This search looked for a surface energy of 1.178 J/m², within 0.070 J/m², among 8 films that contain niobium. The surface energy was computed candidate by candidate with r2SCAN in VASP. The mean nearest-neighbour distance of each candidate was known from earlier calculations and is listed below.

| candidate | crystal structure | film | mean nearest-neighbour distance (Å) |
|---|---|---|---|
| HfNbO4(100) | P-42_1m | 7.2 Å | 1.94 |
| LiNbO3(11-20) | R3c | 7.7 Å | 1.88 |
| Ta3NbC4(010) | C2/m | 6.3 Å | 2.11 |
| Nb2CN(100) | Imm2 | 8.9 Å | 2.14 |
| TaNb3O8(010) | Cmmm | 10.4 Å | 1.96 |
| NbSi2(0001) | P6_222 | 11.0 Å | 2.58 |
| TiNbSi2Ge2(100) | C2 | 4.3 Å | 2.51 |
| NbP2(100) | C2/m | 7.7 Å | 2.38 |

Earlier results for films that contain niobium showed that those with a larger mean nearest-neighbour distance mostly had a higher surface energy. This trend guided the choice of candidates.

Candidate 1, Nb2CN(100), gave a surface energy of 2.837 J/m².

Above target, so the search moved to a smaller mean nearest-neighbour distance: HfNbO4(100) (1.94 Å) gave 1.207 J/m².

It matched 1.178 J/m² within the tolerance, which identified it as the crystal looked for. The search took two runs.